## Setting the minimum direct gap of Tl2CO3 (C2/m) by adjusting the biaxial strain in the (010) plane

Target: a minimum direct gap of 2.220 eV for Tl2CO3 (C2/m), within 0.005 eV. The biaxial strain in the (010) plane is varied in AM05 runs with SIESTA. Before these calculations, the crystal structures had been relaxed with r2SCAN. Calculations can be done at 0, +1.5, +3 and +4.5 % and at no other settings.

A first run at +1.5 % yields 2.308 eV. That is too high, and one run does not show which way to go, so a second run follows at +3 %: 2.286 eV. Right direction, not far enough. Next is +4.5 %, which gives 2.222 eV. This is within tolerance of the target, so the search ends.

For reference, here are all runs described above, in the order they were made:

<table>
<tr><th>strain (%)</th><th>minimum direct gap (eV)</th></tr>
<tr><td>1.5</td><td>2.308</td></tr>
<tr><td>3</td><td>2.286</td></tr>
<tr><td>4.5</td><td>2.222</td></tr>
</table>